This workflow searches 12 crystals of space group P6_3/mmc for a transverse speed of sound of 1.6 km/s, accepting results within 0.2 km/s. Each candidate is calculated in turn with PBEsol in the unnamed code.

For all candidates, the mean atomic mass is available in advance:

```
candidate  mean atomic mass (u)
TlBiS2                      119
WB2                          68
ScTlS2                       78
RbGaTe2                     103
Ti3InN2                      48
Ti3AlC2                      32
TiNb2AlC2                    47
CrB2                         25
ZnWN2                        69
NaTaO2                       59
ZnMoN2                       47
MoB2                         39
```

The choice of candidate is guided by earlier results for crystals of space group P6_3/mmc: in these, the mean atomic mass and transverse speed of sound mostly move in opposite directions, so a higher mean atomic mass points to a lower transverse speed of sound.

The first candidate is TiNb2AlC2, with a calculated transverse speed of sound of 4.7 km/s. The result lies above the target. We therefore move to a higher mean atomic mass and try RbGaTe2 (103 u), which gives 1.4 km/s. This is the crystal the search was looking for, so it ends here.